### Search over biaxial strain in the (001) plane for a target strain normal to the plane in TiSiO4 (F-43m)

The aim here is to find the biaxial strain in the (001) plane at which TiSiO4 (F-43m) has a strain normal to the plane of -2.133 %, within 0.200 %. The strain normal to the plane was calculated with PBE in VASP. The setting can take only the values -1.5, -0.75, +0.75 and +1.5 %, and no other values were available for the calculations.

The search begins at -0.75 %, with a result of 1.114 %. Our value is too high. We know that a crystal that is stretched in a plane usually gets thinner across it, so the next setting to try is +0.75 %, and it yields -1.125 %. The linear estimate based on the last two runs is about +1.43 %. At +1.5 %, the nearest setting available, the result is -2.259 %. With this, the target of -2.133 % is met within the tolerance, and the search is finished after three runs.